Matching a wanted Fermi velocity for TaNbCN (P3m1) by adjusting the strain along [0001] under uniaxial stress

Question: at which strain along [0001] under uniaxial stress does the Fermi velocity of TaNbCN (P3m1) reach 3.80 ×10⁵ m/s, within 0.01 ×10⁵ m/s? We answer it with calculations using r2SCAN in GPAW. The available settings are -2.4, -1.2, 0, +1.2 and +2.4 %. There are no runs at any other setting.

We start at 0 %. That gives 3.87 ×10⁵ m/s. That is too high, and one run does not tell us which way to go. So a second run at -1.2 %: it gives 3.93 ×10⁵ m/s. On a straight line through the last two results, the target sits at about +1.4 %. At +1.2 %, the nearest setting, we get 3.80 ×10⁵ m/s. That is within the tolerance, so the search stops here.